**Setting the density of PbClF (P4/nmm) through the strain along [001] under uniaxial stress**

We want to know at which strain along [001] under uniaxial stress the density of PbClF (P4/nmm) comes to 7.361 g/cm³, give or take 0.004 g/cm³. The calculations were done with PBEsol in the unnamed code. I should say that runs are possible at -4.5, -3, -1.5 and 0 % and at nothing in between.

The first setting tried was 0 %, and it gave 7.299 g/cm³. Up to now the value is too low. It is known that stretching a crystal usually lowers its density. Following that, the search moves on to -1.5 %, where the result is 7.332 g/cm³. A straight line through the last two runs reaches the target at about -2.8 %. The nearest setting available is -3 %, which gave 7.360 g/cm³. This result is close enough to 7.361 g/cm³, so no further runs are needed. The search took three runs in total.